### Finding the biaxial strain in the (010) plane that gives AlGaIn2As4 (Pmm2) a chosen volume per atom

This search looks for the biaxial strain in the (010) plane at which the volume per atom of AlGaIn2As4 (Pmm2) equals 25.9 Å³, to within 0.1 Å³. All runs are done with PBEsol in VASP. Runs can only be done at 0, +1.2, +2.4 and +3.6 %.

At +2.4 %, the first value is 26.3 Å³. The current result is too high, and stretching a crystal usually gives it more volume. The search therefore continues with +1.2 %, which gives 25.8 Å³. This result is close enough to the target, so no further run is needed.